Screening crystals of space group P6_3mc by band gap

We search 10 crystals of space group P6_3mc for a band gap of 5.736 eV, with a tolerance of 0.100 eV, calculating one candidate at a time with HSE06 in VASP. The crystal structures had been relaxed with PBEsol before these calculations were carried out. The table below lists the mean atomic mass of each candidate, which is already known.

```
candidate,mean atomic mass (u)
ZrSi2C3,30.57
Mg2Pd3O8,38.14
Mg2SeS,39.91
LiFeN,25.60
TiSiO4,23.32
HfC,95.25
NaSnP,57.56
SiGe,50.36
LiCoO2,24.47
SiPb6O8,93.29
```

Earlier results for crystals of space group P6_3mc show that those with a higher mean atomic mass mostly have a smaller band gap, and we use this to guide the choice.

For NaSnP, the first candidate, the calculated band gap is 1.175 eV. To bring the value up, we pick a crystal with a lower mean atomic mass: TiSiO4, at 23.32 u. This gives 5.789 eV. The target of 5.736 eV is met within the tolerance, so this is the crystal we wanted.